### Matching a wanted band gap across crystals that contain lead

Which of 11 crystals that contain lead reaches a band gap of 0.83 eV, within 0.05 eV? To answer this, the band gap is computed with HSE03 in VASP for one candidate at a time. Structural relaxation was carried out earlier with rev-vdW-DF2, and the relaxed structures served as input for these calculations.

The mean atomic mass of every candidate is already known and is listed in the table below.

| candidate | structure | mean atomic mass (u) |
|---|---|---|
| PbSe | Cmcm | 143.1 |
| SnPb3O4 | P4mm | 100.5 |
| PbSe | rock salt | 143.1 |
| SnPb3O4 | Imma | 100.5 |
| ZnPbSeS | P-6m2 | 95.9 |
| SrPbPI | R3m | 113.2 |
| GePbO2 | P4/nmm | 78.0 |
| PbS | rock salt | 119.6 |
| SnPb3O4 | I4mm | 100.5 |
| Sn3PbO4 | Cm | 78.4 |
| TiPbCl6 | R3 | 58.5 |

Since, among crystals that contain lead, the band gap has mostly been smaller where the mean atomic mass is higher, the workflow takes this into account when choosing the next candidate.

Beginning with PbSe (rock salt), the workflow obtains a band gap of 0.70 eV. The result falls short of the target, so the search moves to PbS, whose mean atomic mass of 119.6 u is lower. It gives 0.80 eV. The result matches the target of 0.83 eV within the tolerance, so the search stops with this crystal.